### How the biaxial strain in the (100) plane can bring HfTi2NiSi4 (Pm) to a wanted mean nearest-neighbour distance

At which biaxial strain in the (100) plane does the mean nearest-neighbour distance of HfTi2NiSi4 (Pm) come to 2.436 Å, within 0.001 Å? This question is answered here with PBEsol calculations in SIESTA. Only the settings -0.75, 0, +0.75 and +1.5 % were available for the runs.

The search begins at +0.75 %, where the result is 2.432 Å. Physics gives a clear hint here: stretching a crystal usually moves its atoms apart. With the value too low, the next setting to try was +1.5 %, and it produced 2.436 Å. That is within the tolerance, so this run concluded the search.